The strain along [001] under uniaxial stress is sought at which YAlO3 (Pnma) has a band gap of 5.48 eV, within 0.01 eV, using calculations with PBEsol in VASP 6.6.1. Calculations are available only at -2, -1, 0, +1 and +2 %.

At 0 %, the first run yields 5.64 eV. Since the value is too high and one run leaves the direction open, the next run is at +1 %, giving 5.57 eV.

A straight line through the last two runs reaches the target at about +2.3 %. The nearest available setting, +2 %, gives 5.49 eV. This lies within the tolerance, and the search ends after three runs.